The question is which share of Nb replaced by Ta brings the density of states near the Fermi level of Nb (bcc) to 1.347 states/eV per atom, within 0.004 states/eV per atom. Calculations with PBEsol in GPAW answer it. The set of possible settings is limited to 0, 25, 50, 75 and 100 %.

First setting: 25 %. Result: 1.339 states/eV per atom. The value falls short of the target. One run cannot show which way to go. A second run at 50 % gives 1.322 states/eV per atom. The last step went the wrong way. The next run is at 0 %, on the other side. It gives 1.349 states/eV per atom. This run, at 0 %, hits the target with 1.349 states/eV per atom.